The shear strain between [001] and [010] at which Y2BiSbO7 (Imma) reaches a given band gap

This part of the data set asks at which shear strain between [001] and [010] the band gap of Y2BiSbO7 (Imma) reaches 2.654 eV, within 0.006 eV. The answer comes from calculations with PBE in Quantum ESPRESSO 7.5. The data set contains runs for 0, +1.8, +3.6 and +5.4 %, and for no other settings.

At 0 %, the first calculation gives 2.782 eV. The search started at one end of the available settings. That first value is too high, so the remaining candidates all lie on one side, and +1.8 % comes next. Its result is 2.767 eV. The result came closer to the target but did not reach it, so the search continues to +3.6 %. There the result is 2.716 eV. A linear estimate from the last two runs gives about +5.8 %. The next run is therefore at +5.4 %, the nearest available setting, and the result is 2.657 eV. Since this falls within the tolerance, the search is complete.